## Searching among crystals that contain oxygen for a target density

Which of 11 crystals that contain oxygen has a density of 6.1 g/cm³, to within 0.3 g/cm³? We calculate the density with PBE in VASP 6.6.1, one candidate at a time. The mean atomic mass is already known for every candidate and is listed below.

```
candidate  structure  mean atomic mass (u)
InCd3O         Pm-3m                  93.6
HfNb2O5       P4/mmm                  55.5
TaNb2O5       P4/mmm                  55.8
Cd3O2          P-3m1                  73.8
BeSeO4        P6_3mc                  25.3
Ga2SnO2     P6_3/mmc                  58.0
Li3ZrO        P4/mmm                  25.6
Na5RuSO2      P4/mmm                  31.1
K2Nb2O        I4/mmm                  56.0
Ge2Sb2O         P3m1                  81.0
Sr4AlO5         P3m1                  45.7
```

We choose with a rule drawn from earlier results for crystals that contain oxygen: a higher mean atomic mass mostly means a higher density.

For the first candidate, Li3ZrO, the calculation gives 2.3 g/cm³. To bring the value up, we pick Ga2SnO2, whose mean atomic mass of 58.0 u is higher. This yields 6.2 g/cm³. The search is therefore over: this crystal meets the requirement.